GaIn2As2P (Cm): vary biaxial strain in the (001) plane until the strain normal to the plane is -0.701 % (tolerance 0.200 %). Calculated with r2SCAN+D4 using the unnamed code. Runs are available only at -2, -1, +1 and +2 %.

The first calculation, at -2 %, gives 1.709 %.

-1 % was chosen next because a crystal that is stretched in a plane usually gets thinner across it and the value so far is too high. It gives 0.848 %.

A line through the last two results gives about +0.8 %. Nearest setting is +1 %, result -0.833 %.

The result is close enough to -0.701 %. Search ends.